This entry records a search among 14 films that contain silicon for one with an ionisation energy of 3.95 eV, within 0.10 eV. Candidates are calculated one after another with PBEsol, using VASP. Previously calculated values of the mean nearest-neighbour distance are as follows for each candidate.

\begin{tabular}{lrrr}
\hline
candidate & crystal structure & film & mean nearest-neighbour distance (Å) \\
\hline
ZnSiN2(11-20) & P3m1 & 4.6 Å & 1.75 \\
Li2SiO3(110) & Cmc2\_1 & 4.7 Å & 1.69 \\
CuSi2N3(110) & Cmc2\_1 & 14.2 Å & 1.74 \\
Si2GeSnC2(11-20) & P3m1 & 5.2 Å & 1.97 \\
Al2SiGeO7(010) & Cm & 7.8 Å & 1.72 \\
Si2SnN4(010) & P2\_1/m & 4.6 Å & 1.73 \\
Cu2SiSeS2(010) & Imm2 & 22.0 Å & 2.19 \\
Zn5Si5Se2C5S3(11-20) & – & 8 Å, Se at the surface & 1.98 \\
TiSiC2(11-20) & P3m1 & 9.7 Å & 1.88 \\
Si3N4(0001) & P6\_3/m & 4.4 Å & 1.67 \\
Mg6SiGe2(001) & Immm & 20.2 Å & 2.73 \\
SiGeO4(110) & C222\_1 & 10.0 Å & 1.66 \\
MgSiN2(110) & I-42d & 6.5 Å & 1.78 \\
LiInSi2O6(001) & C2/c & 10.1 Å & 1.69 \\
\hline
\end{tabular}

Among films that contain silicon, a larger mean nearest-neighbour distance has mostly gone with a lower ionisation energy in earlier results. The search uses this to pick the next candidate.

First, Si3N4(0001) is calculated: 5.88 eV. Too high, so Cu2SiSeS2(010) is chosen next for its larger mean nearest-neighbour distance of 2.19 Å. Its result is 4.58 eV. The result exceeds the target, so a crystal with a larger mean nearest-neighbour distance is needed. Mg6SiGe2(001), with 2.73 Å, gives 3.95 eV. This is the crystal that matches 3.95 eV, so the search finishes here.